### Which of the crystals that contain nitrogen has the required estimated Vickers hardness

Which of 11 crystals that contain nitrogen has an estimated Vickers hardness of 14.9 GPa, within 0.4 GPa? To answer this, we calculate the estimated Vickers hardness of one candidate after another with PET-OMat-S in UPET.

The table below lists the formation energy of the candidates, as obtained in earlier calculations.

| candidate | structure | formation energy (eV/atom) |
|---|---|---|
| Al2GaAsN2 | Imm2 | -0.699 |
| AlGa2B3N6 | Cm | -0.647 |
| GaInBN3 | Imm2 | -0.136 |
| Al2PN | Cm | -0.844 |
| GaAlN2 | R3m | -0.975 |
| AlGaInN3 | P2_1 | -0.638 |
| Al2Ga3InN6 | Cm | -0.703 |
| Al3Ga3As2PN3 | P31m | -0.307 |
| Al2Ga3InN6 | P31m | -0.734 |
| AlGa3In2N6 | Pm | -0.410 |
| InN | zinc blende | 0.037 |

Among crystals that contain nitrogen, a higher formation energy has mostly gone together with a lower estimated Vickers hardness in earlier results. We use this tendency to choose among the candidates. Starting with Al2Ga3InN6 (P31m), we obtain 15.6 GPa. The value lies above the target, which points to a crystal with a higher formation energy. For Al2GaAsN2, with -0.699 eV/atom, the result is 11.0 GPa. Since the value is too low, the next candidate should have a lower formation energy. We choose Al2Ga3InN6 (Cm) (-0.703 eV/atom), which gives 14.9 GPa. The value is within the tolerance of the target, and this crystal is the one sought.